To find the strain along [111] under uniaxial stress that gives Al2Ir (antifluorite) a volume per atom of 16.72 Å³ (within 0.01 Å³), I ran GPAW 26.7.0 with r2SCAN at several settings. Keep in mind that the settings are limited to -2, -1, 0, +1 and +2 %.

I started at 0 %. That gave 16.77 Å³. We are too high at this point. It is known that stretching a crystal usually gives it more volume. That points to -2 %, which gives 16.66 Å³.

Drawing a straight line through the last two points gives about -0.9 %. The closest I could run was -1 %, which gave 16.72 Å³. This lies within the tolerance of the target. The search took three runs.